At which biaxial strain in the (001) plane does the density of Hf2CdAg (P4mm) reach 11.44 g/cm³, to within 0.02 g/cm³? Calculations with PW91 in VASP 6.6.1 answer the question. The available runs cover -1.5, 0, +1.5 and +3 % and nothing in between.

At +3 %, the first calculation yields 11.29 g/cm³. It is known that stretching a crystal usually lowers its density. With the current value too low, the search moves to 0 % and obtains 11.48 g/cm³. Between 0 % and +3 % the value should pass the target, so +1.5 % is the next choice. The result is 11.38 g/cm³. The search ends without a match. The target, 11.44 g/cm³, falls between the results for 0 % and +1.5 %, two adjacent settings, yet both miss it by more than the tolerance. The nearest result is 11.48 g/cm³, from 0 %. Drawing a straight line between the two results puts the target at roughly +0.6 %.